**The net spin moment per atom of crystals of three elements: a search for a target value**

Here we search among crystals. There are 9 crystals of three elements to choose from. We want a net spin moment per atom of 2.482 μB (within 0.060 μB). Each calculation uses the unnamed code with r2SCAN+D3(BJ)-ATM and covers one candidate. We already know the mean nearest-neighbour distance of every candidate from earlier calculations. Here they are.

| candidate | structure | mean nearest-neighbour distance (Å) |
|---|---|---|
| MgTiPt2 | P4/mmm | 2.74 |
| Mg4VO5 | I4/m | 2.08 |
| DyZnTl | P6_3/mmc | 2.87 |
| Ir3WO8 | Immm | 1.96 |
| NaNdS2 | R-3m | 2.85 |
| GdZnTl | P6_3/mmc | 2.89 |
| GaCuO2 | P3m1 | 1.89 |
| Ti3WO8 | Immm | 1.96 |
| VPO4 | Cmcm | 1.60 |

In earlier results for crystals of three elements, mean nearest-neighbour distance and net spin moment per atom mostly rise together. So we pick candidates by their mean nearest-neighbour distance.

We begin with Mg4VO5. Its calculated net spin moment per atom is 0.300 μB.

With the result below the target, the search moved to DyZnTl, whose mean nearest-neighbour distance is larger at 2.87 Å, and obtained 1.700 μB.

To bring the value up, the next candidate has a larger mean nearest-neighbour distance: GdZnTl (2.89 Å). The result is 2.499 μB.

We have found the crystal we were looking for. The search is over.